The target is a volume per atom of 17.815 Å³ for WS2 (R3m), within 0.050 Å³. We calculate with SevenNet-l3i5+D3(BJ) in SevenNet 0.13.0 to locate the biaxial strain in the (10-10) plane that gives it. Runs are available at -2, -1, 0, +1 and +2 % and at no other setting.

A first calculation at 0 % gives 17.317 Å³.

The value so far is too low. Since stretching a crystal usually gives it more volume, the search moves to +2 %, which gives 17.835 Å³. This falls inside the tolerance, and no further run is needed.